# Locating a chosen minimum direct gap among crystals of space group I4/mmm that contain fluorine

Which of 10 crystals of space group I4/mmm that contain fluorine reaches a minimum direct gap of 2.32 eV, within 0.20 eV? We answer by computing candidates in turn with PBEsol in SIESTA. Earlier calculations give the mean nearest-neighbour distance of each candidate, as listed below.

| candidate | mean nearest-neighbour distance (Å) |
|---|---|
| Li2AgF3 | 2.023 |
| Na4LiF5 | 2.196 |
| K2Na3F5 | 2.337 |
| NaLi2F3 | 2.011 |
| K2PbF4 | 2.402 |
| Cd3Br4F2 | 2.424 |
| Mg3Br4F2 | 2.275 |
| Na2MgF4 | 2.024 |
| K2SnF4 | 2.367 |
| K2MgF4 | 2.166 |

Previous results on crystals of space group I4/mmm that contain fluorine indicate that the minimum direct gap is mostly smaller where the mean nearest-neighbour distance is larger. The search relies on this trend. The first candidate is Mg3Br4F2. Its minimum direct gap comes out as 3.32 eV. The value lies above the target, so we move to a larger mean nearest-neighbour distance. K2SnF4 has 2.367 Å and gives 2.29 eV. The search is complete after two runs, as this crystal meets the target within the tolerance.